**Finding a target minimum direct gap among crystals that contain iodine**

Question: which of 10 crystals that contain iodine has a minimum direct gap of 2.592 eV, within 0.060 eV? Minimum direct gap was calculated one candidate at a time with r2SCAN+rVV10 in the unnamed plane-wave code.

Known beforehand for each candidate is its mean atomic mass:

| candidate | structure | mean atomic mass (u) |
|---|---|---|
| Cs2Pb2I3Cl3 | P-4m2 | 116.7 |
| CdI2 | R-3m | 122.1 |
| Tl2ICl | Amm2 | 142.8 |
| CdI2 | CdI2 type | 122.1 |
| SnI2 | R-3m | 124.2 |
| Y2GeI2 | R-3m | 100.8 |
| PbI2 | R-3m | 153.7 |
| In2ICl | Amm2 | 98.0 |
| MgHgI4 | P-4m2 | 122.1 |
| CdI2 | P3m1 | 122.1 |

The choice is guided by earlier results for crystals that contain iodine, where a higher mean atomic mass mostly came with a larger minimum direct gap.

I started with In2ICl. Result: 1.476 eV.

That is below target. Next is SnI2, with a higher mean atomic mass of 124.2 u. Result: 1.976 eV.

Too low, so next a crystal with a higher mean atomic mass: Tl2ICl (142.8 u), which gives 2.170 eV.

Since the value is too low, a higher mean atomic mass is needed. PbI2, with 153.7 u, gives 2.603 eV.

This crystal meets the target within the tolerance. Total: four runs.